The question is which pressure gives Ge2SeS (R-3m) a density of 5.044 g/cm³, within a tolerance of 0.008 g/cm³. Each step is a calculation with PBE, carried out in GPAW. Because runs can only be performed at 0, 0.5, 1 and 2 GPa, the question comes down to choosing among these settings.

A first calculation at 0 GPa yields 5.005 g/cm³. It is known that pressure raises the density. Since the value found so far is too low, the search shifts accordingly to 1 GPa, where the result is 5.086 g/cm³. A straight line through the last two runs reaches the target at about 0.48 GPa. The nearest available setting is 0.5 GPa, which gives 5.047 g/cm³. The result sits close enough to the target to count as a hit, and the search finishes after three runs.